Selecting from films with (101) faces by ionisation energy

The task: find one of 11 films with (101) faces whose ionisation energy is 4.33 eV, within 0.20 eV. We calculate candidates one by one with HSE06 in VASP. The crystal structures come from an earlier relaxation with PBEsol. We already know the band gap of every candidate from earlier calculations. Here they are.

```
candidate	crystal structure	film	band gap (eV)
KInTe2(101)	I4/mcm	11.1 Å	2.0
NiS(101)	P4_2/mmc	8.5 Å	1.5
InTlTe2(101)	I4/mcm	10.8 Å	1.1
TeO2(101)	P4_32_12	8.1 Å	3.5
GeO2(101)	–	7 Å, O at the surface	4.1
InTe(101)	I4/mcm	8.1 Å	0.6
TiO2(101)	I4_1/amd	14.0 Å	3.9
KLi3Mg4N4(101)	–	12 Å, K at the surface	0.4
Ge3S2O4(101)	–	7 Å, S at the surface	2.1
Li3Mg4CuN4(101)	–	12 Å, Cu at the surface	2.3
SnF2(101)	P4_12_12	8.6 Å	4.4
```

We draw on earlier results for films with (101) faces. In these, a larger band gap mostly means a higher ionisation energy. That steers the choice.

We start with TiO2(101). The result is 8.46 eV.

The result lies above the target. The next candidate needs a smaller band gap. We take InTlTe2(101) (1.1 eV) and get 4.96 eV.

We draw a straight line through the last two points. It predicts the target near a band gap of 0.6 eV. The closest remaining candidate is InTe(101) (0.6 eV). Its result is 4.46 eV.

So this crystal is the one we want. The search ends.